We want to find the biaxial strain in the (001) plane at which YS (rock salt) has an in-plane stress of -5.024 GPa, give or take 0.400 GPa. To get there we run rev-vdW-DF2 calculations in CP2K 2026.2. Keep in mind that runs are possible only at -1.6, -0.8, +0.8 and +1.6 %, and at no other setting.

At +1.6 %, our first calculation comes out at 3.891 GPa. The value so far is too high. We know that more stretching needs more tensile stress, so the next setting should be on the side this points to. That is -0.8 %, and it gives -2.279 GPa. From the last two runs, a linear estimate says about -1.87 %. We go to -1.6 %, as close as we can get, and the result is -4.807 GPa. Close enough, so no further runs are needed.